We want to find the share of Ga replaced by Al at which the volume per atom of Ga4InSb5 (Cm) comes to 29.92 Å³, to within 0.03 Å³, using PBEsol calculations in VASP. The setup allows runs at 0, 25, 62.5, 75 and 100 % only, and nothing in between.

At 100 %, the starting point, the result is 30.33 Å³. The first run already used the setting at the end of the range, and its value came out too high. Only settings on one side remain, so the next run used 75 %, which gave 30.18 Å³. From a linear estimate through the last two points, the target lies near 32 %. We ran the closest available setting, 25 %, and obtained 29.99 Å³. Taking a straight line through the last two runs, we expect the target near 7 %. The run at 0 %, the nearest setting available, gives 29.83 Å³. We stopped here with no setting inside the tolerance. The results for 0 % and 25 %, two neighbouring settings, lie on either side of 29.92 Å³. The closest is 25 % with 29.99 Å³, and a straight line between the two points reaches the target near 14 %.